### Matching a target longitudinal speed of sound among crystals of three elements

Calculations with optB88-vdW in SIESTA 5.4.2 were made for one candidate after another, to find among 12 crystals of three elements one with a longitudinal speed of sound of 4.25 km/s within 0.20 km/s. Before the search, the volume per atom of each candidate was known from earlier calculations. The values were these.

| candidate | volume per atom (Å³) |
|---|---|
| BaTaO3 (cubic perovskite) | 13.938 |
| BaLiAs (P-6m2) | 27.256 |
| ZrSnS4 (Imma) | 24.094 |
| ZnAgPt2 (Pmmm) | 15.752 |
| Mg3Se2S (I-4m2) | 25.799 |
| Li2AgI3 (Cmc2_1) | 34.265 |
| ZnNi2Re (Pmmm) | 12.438 |
| SiGe2Sn (P-4m2) | 26.292 |
| Rb2Sn2O5 (P4/mmm) | 17.121 |
| ZnCdO2 (P4/mmm) | 11.840 |
| Mg3ZnO4 (R-3m) | 9.744 |
| AlBP2 (R3m) | 16.649 |

In earlier results for crystals of three elements, those with a larger volume per atom had mostly shown a lower longitudinal speed of sound. The candidates were selected on this basis.

The search started with Rb2Sn2O5, for which the result was 4.66 km/s. Since the value was above the target, the search moved to a larger volume per atom with ZrSnS4, at 24.094 Å³, which gave 4.33 km/s. With this result, the crystal that had been sought was found after two runs.